Crystals that contain carbon screened for a given shear modulus

Calculations with PET-OMAD-S in UPET 0.3.1 were run one candidate at a time to find which of 12 crystals that contain carbon had a shear modulus of 45 GPa, within 6 GPa. Before the search began, we collected the formation energy of each candidate from earlier calculations, as shown in the table.

```
candidate          formation energy (eV/atom)
Si3Ge2SnC2 (Pm)                         0.186
Hf3NbC4 (Pm-3m)                        -0.942
GePb2C (P3m1)                           1.033
NbSi3C4 (P3m1)                         -0.095
TaNbC2 (Imm2)                          -0.258
Ge11C (Cm)                              0.194
Sc2Pb2P2C (P-6m2)                      -0.137
SiC (wurtzite)                         -0.268
SiPb2C (Cm)                             0.634
SiC (R-3m)                              0.027
Si3Ge2PbC2 (Cmm2)                       0.425
NbAlC2 (P-6m2)                          0.147
```

We used a trend seen in earlier results for crystals that contain carbon: a higher formation energy mostly went with a lower shear modulus.

The calculation for the first candidate, TaNbC2, gave 118 GPa. Because the last result was too high, Si3Ge2PbC2, with a higher formation energy of 0.425 eV/atom, was calculated next and gave 47 GPa. This was the crystal in question, found after two runs.